This memo describes a search for the thickness of a film with (11-20) faces at which MgZn2O3 (P3m1) has an electron affinity of 4.049 eV, within 0.020 eV. Each run is a calculation with PBE in VASP 6.6.1. The available settings are limited to 4.9, 6.5, 8.2 and 9.8 Å, and no runs are possible between or beyond them.

Starting at 8.2 Å, the calculation gives 3.969 eV. That is below the target, but one point does not tell which way to go. A run at 6.5 Å gives 3.898 eV. The value moved away from the target, so the search continues on the other side, at 9.8 Å. It gives 4.048 eV. That result is close enough to 4.049 eV, and the search stops.